**Ta3CN2 (C2/m): adjusting the strain along [100] under uniaxial stress to set the density**

The task is to find the strain along [100] under uniaxial stress that gives Ta3CN2 (C2/m) a density of 15.106 g/cm³ within 0.007 g/cm³. Each run is a PET-OMAD-S calculation in UPET. Only -1, -0.5, 0, +0.5 and +1 % are available as settings for the runs.

Starting at +0.5 %, the result is 15.067 g/cm³. So far the value is too low. The next setting follows from the fact that stretching a crystal usually lowers its density, which points to −0.5 %. Its result is 15.139 g/cm³.

Linearly, the last two runs point to about −0.04 %. The nearest setting is 0 %, and the calculation there gives 15.102 g/cm³. This is close enough to 15.106 g/cm³, and the search ends after three runs.